At what share of As replaced by P does the density of AlInAs2 (P-4m2) reach 4.14 g/cm³, to within 0.05 g/cm³? This question is addressed here by calculations with PBE in the unnamed code. The set of settings at which calculations were possible is limited to 0, 25, 50, 75 and 100 %.

The first calculation, at 100 %, gives 3.61 g/cm³. A value that is too low at an extreme setting leaves only one direction open. Accordingly, 75 % was examined next, and it gave 3.89 g/cm³. A straight line through the preceding two runs meets the target at approximately 53 %. Since 50 % is the nearest setting available, the calculation is made there, giving 4.14 g/cm³. This value meets the target of 4.14 g/cm³ within the tolerance, so no further runs are required.

For reference, the table below lists every run discussed so far, arranged in the order of execution.

```
share replaced (%)	density (g/cm³)
100	3.61
75	3.89
50	4.14
```